Which biaxial strain in the (001) plane gives NaNiO2 (C2/m) a mean nearest-neighbour distance of 1.979 Å? The tolerance is 0.001 Å. Runs with r2SCAN in VASP 6.6.1 settle this. The permitted settings are -3.6, -2.4, -1.2 and 0 %. Runs at other settings are not possible.

The first run, at 0 %, gives 2.001 Å. It is known that stretching a crystal usually moves its atoms apart. The value reached so far is too high. The next run therefore uses −2.4 %. Its result is 1.986 Å. Drawing a straight line through the last two results gives about −3.5 %. The closest setting available is −3.6 %. It yields 1.979 Å. The tolerance is met. The search is complete after three runs.

The runs are summarized below. The rows follow the sequence of calculations.

```json
[
  {"strain (%)": 0, "mean nearest-neighbour distance (Å)": 2.001},
  {"strain (%)": -2.4, "mean nearest-neighbour distance (Å)": 1.986},
  {"strain (%)": -3.6, "mean nearest-neighbour distance (Å)": 1.979}
]
```